The aim is to find the biaxial strain in the (0001) plane for which WMoSe4 (P-6m2) has a density of 8.535 g/cm³, to within 0.030 g/cm³. Calculations with PBE+D3(BJ), carried out in VASP, serve this purpose. Only the settings -1.5, 0, +1.5 and +3 % are accessible to calculation.

The search begins at 0 %, where the result is 8.325 g/cm³. It is known that stretching a crystal usually lowers its density. As the value at this stage is too low, the search proceeds to -1.5 %, which gives 8.528 g/cm³. The result is therefore close enough to the target of 8.535 g/cm³, and the search ends after two runs.